# Choosing the biaxial strain in the (0001) plane to tune the band gap of NaCoO2 (R-3m)

At which biaxial strain in the (0001) plane does the band gap of NaCoO2 (R-3m) reach 0.762 eV, within 0.008 eV? Calculations with PBEsol in FLEUR answer this. Runs are available only at -2, -1, 0, +1 and +2 %.

The run at -1 % comes first and gives 0.878 eV.

Since the value is too high and one run leaves the direction open, we test -2 % and get 0.914 eV.

From a straight line through the last two runs, the estimate is +2.2 %. The run at +2 %, nearest to it, gives 0.759 eV.

The result is within tolerance, which ends the search after three runs.